A target density among crystals that contain scandium

Suppose we want a crystal with a density of 6.1 g/cm³, give or take 0.1 g/cm³, among 9 crystals that contain scandium. We calculate the density of the candidates one by one with PBEsol, using VASP 6.6.1. The mean atomic mass is already known for every candidate and is listed in the table below.

```
candidate,mean atomic mass (u)
SrSc2ZrO6 (P4/mmm),36
Sc5In2N7 (C2/m),39
YSc2Al3N6 (P3m1),29
ScNb2 (P6_3/mmc),77
ScNbGa2 (Pmm2),69
ScBN2 (P-6m2),21
Sc2ZnPd (Heusler),65
ScAl3C3 (P6_3/mmc),23
Sc2GeTe4 (R-3m),96
```

Earlier results for crystals that contain scandium show that those with a higher mean atomic mass mostly have a higher density. We used this to guide our choice of candidates.

1. First we calculate ScBN2, which gives 3.4 g/cm³.
2. Since we are below the target, we look for a higher mean atomic mass. For ScNb2 it is 77 u, and the result is 6.8 g/cm³.
3. If the result changes linearly with the mean atomic mass through the last two points, the target lies at about 65 u. We therefore take Sc2ZnPd, whose mean atomic mass of 65 u is the closest left, and get 6.1 g/cm³.

That matches the target of 6.1 g/cm³, and so this crystal is the one sought. The search took three runs in total.